### Searching crystals with the rock-salt structure for a wanted mean nearest-neighbour distance

Which of 9 crystals with the rock-salt structure has a mean nearest-neighbour distance of 3.16 Å, within 0.04 Å? We calculate the mean nearest-neighbour distance for one candidate at a time, with PET-OMat-S in UPET.

The mean atomic mass of every candidate is already known:

\begin{tabular}{lr}
\hline
candidate & mean atomic mass (u) \\
\hline
MgO & 20.15 \\
HoBi & 186.95 \\
LiCl & 21.20 \\
CeO & 78.06 \\
VN & 32.47 \\
LiI & 66.92 \\
SnS & 75.38 \\
MgS & 28.18 \\
NiSi & 43.39 \\
\hline
\end{tabular}

Among crystals with the rock-salt structure, a higher mean atomic mass mostly goes with a larger mean nearest-neighbour distance, according to earlier results. This helps us choose. First comes LiCl: 2.57 Å. The result is below the target, so we move to a higher mean atomic mass. The crystal CeO, at 78.06 u, gives 2.49 Å. This is a step in the wrong direction: CeO breaks the rule of thumb. More than mean atomic mass matters here, and we keep looking. Since the value is too low, the next candidate has a higher mean atomic mass: HoBi with 186.95 u, giving 3.15 Å. That is close enough to the target of 3.16 Å, so this crystal is the answer.